## Screening crystals that contain antimony for Fermi velocity

Calculations with TPSS in VASP 6.6.1 determine the Fermi velocity of 13 crystals that contain antimony, one at a time, until one comes to 10.9 ×10⁵ m/s, within 0.3 ×10⁵ m/s.

For each candidate, the mean nearest-neighbour distance is known from earlier calculations:

| candidate | structure | mean nearest-neighbour distance (Å) |
|---|---|---|
| InSb | C2/m | 3.211 |
| PbSb | WC type | 3.388 |
| CaZrSb2 | R-3m | 2.998 |
| B2SbN | R3m | 1.787 |
| ZrRuSb | half-Heusler | 2.733 |
| AlSb | R-3m | 3.104 |
| NiSb | rock salt | 2.605 |
| In2SbN | P-4m2 | 2.400 |
| AlSb | NiAs type | 2.863 |
| BiSb | zinc blende | 3.085 |
| NiSb | zinc blende | 2.451 |
| BiSb | NiAs type | 3.199 |
| InBSb2 | R3m | 2.449 |

Among crystals that contain antimony, a larger mean nearest-neighbour distance has mostly gone with a higher Fermi velocity in earlier results. The search uses this to pick the next candidate.

The search starts with NiSb (rock salt), which gives 8.9 ×10⁵ m/s. This is too low, so a crystal with a larger mean nearest-neighbour distance is next: AlSb (NiAs type), at 2.863 Å. It gives 7.3 ×10⁵ m/s. Against expectation, AlSb (NiAs type) gives a value further from the target. The mean nearest-neighbour distance is not the whole story, and further candidates follow. Since the value is below the target, PbSb is chosen for its larger mean nearest-neighbour distance of 3.388 Å. Its result is 11.0 ×10⁵ m/s. The search ends with this crystal, which meets the target of 10.9 ×10⁵ m/s after three runs.